## A search among point defects in crystals that contain sulfur for a prescribed change in volume per atom

This study searches 14 point defects in crystals that contain sulfur for a change in volume per atom of 0.9 % within 0.2 %. Each candidate is evaluated in turn with PBE+D3(BJ) as implemented in VASP.

Previously computed values of the distance to the site's neighbours are collected for all candidates in the following table.

| candidate | crystal structure | defect | mean distance to neighbours (Å) |
|---|---|---|---|
| WMoSe3S | P3m1 | In-doped, cell of 24 atoms | 2.626 |
| TaFeS4 | P-6m2 | 25% Br | 2.641 |
| TiSn2Se2S4 | Cm | 25% Cl | 2.677 |
| GaInS2 | P6_3mc | Pb-doped, cell of 32 atoms | 2.700 |
| MgCd5Te3S3 | Pm | 20% Al | 2.584 |
| WMo3Se4S4 | P3m1 | 8.33% P | 2.414 |
| Pt2TeSe2S | Pm | 25% As | 2.538 |
| CuH2SO5 | P-1 | 10% N | 1.555 |
| Nb4Se3S5 | P3m1 | 20% Cl | 2.529 |
| SeS | P2 | 8.33% Sb | 2.621 |
| HfSnSe2S2 | Pm | La-doped, cell of 24 atoms | 3.004 |
| WMoSe2S2 | Pm | 25% N | 2.000 |
| Hf3Se2S4 | Cm | Bi-doped, cell of 27 atoms | 3.030 |
| Mo2Se3S | P-6m2 | 5.56% I | 2.754 |

Among point defects in crystals that contain sulfur, previous calculations show that a larger distance to the site's neighbours generally accompanies a larger change in volume per atom. The selection is informed by this correlation.

The first candidate, CuH2SO5 with 10% N, gives a change in volume per atom of −0.5 %. The result is below the target, so WMoSe2S2 with 25% N, with a larger distance to the site's neighbours of 2.000 Å, is calculated next and gives −1.3 %. The result for WMoSe2S2 with 25% N moved away from the target, contrary to the rule of thumb, indicating that the distance to the site's neighbours alone does not determine the outcome. The search therefore continues. Since the result lies below the target, the next candidate should have a larger distance to the site's neighbours. The choice is WMo3Se4S4 with 8.33% P (2.414 Å), giving −1.0 %. As this falls short of the target, a crystal with a larger distance to the site's neighbours is chosen next: Mo2Se3S with 5.56% I, with 2.754 Å, which gives 1.0 %. This crystal therefore meets the criterion of 0.9 %, and the search concludes after four runs.